## Which of the crystals that contain lithium has the wanted band gap

Question: which of 13 crystals that contain lithium has a band gap of 1.37 eV, within 0.20 eV? Method: LDA in Quantum ESPRESSO 7.5, one candidate per run.

Earlier calculations provide these values of the formation energy:

| candidate | formation energy (eV/atom) |
|---|---|
| KLi4NbO5 (P-1) | −2.529 |
| LiLaTi4Pb2O12 (I4/mmm) | −3.006 |
| Li2TaVO6 (R3) | −2.811 |
| Li2TaBiN4 (C2/m) | −0.469 |
| LiMgSb (half-Heusler) | −0.426 |
| RbBaLi2Se4 (I4mm) | −1.248 |
| LiAgCl2 (I4_1/amd) | −1.250 |
| Li2NbBiO6 (R-3) | −2.169 |
| LiNbMnO4 (Imma) | −2.383 |
| Li2NbOsO6 (R3) | −2.258 |
| Li2FeNi3O8 (R-3m) | −1.547 |
| LiSbTe2 (R-3m) | −0.448 |
| Li4I3Br (Pm-3m) | −1.574 |

The choice is guided by earlier results for crystals that contain lithium. In these, a higher formation energy mostly comes with a smaller band gap.

First candidate: RbBaLi2Se4, with a band gap of 0.00 eV.

Below the target. The search turns to Li2NbBiO6, whose formation energy is −2.169 eV/atom, a lower value. Its result is 1.55 eV.

The search ends with this crystal, after two runs. Its result is within the tolerance.